The question here is which of 9 crystals of three elements has a degree of spin polarisation near the Fermi level of 22 %, within 2 %. The degree of spin polarisation near the Fermi level is calculated for one candidate at a time with BEEF-vdW in VASP 6.6.1. These calculations start from structures relaxed in a preceding step with PBEsol. For all candidates the mean atomic mass is known in advance, as the following table shows.

```
candidate	structure	mean atomic mass (u)
MnRu3Ge4	R3	81.08
InFe6Si	R-3m	59.75
MnAlCo2	Heusler	49.95
Fe6SiPb	R-3m	71.29
MnAlPt	P6_3/mmc	92.33
GaCo4Ni3	P4/mmm	60.19
GaFe3Co4	P4/mmm	59.12
NdAl2Ni	Cmcm	64.22
Fe6SiSn	R-3m	60.23
```

Since, among crystals of three elements, the degree of spin polarisation near the Fermi level has mostly been lower where the mean atomic mass is higher, the workflow takes this into account when choosing the next candidate.

1. The search starts with NdAl2Ni, and the calculation gives 49 %.
2. Since the result lies above the target, a crystal with a higher mean atomic mass is taken next: MnRu3Ge4, at 81.08 u, which gives 4 %.
3. A straight line through the last two results puts the target at a mean atomic mass of about 74.34 u. Of the remaining candidates, Fe6SiPb comes closest with 71.29 u, and it gives 21 %.

The result matches the target of 22 % within the tolerance, so the search stops with this crystal.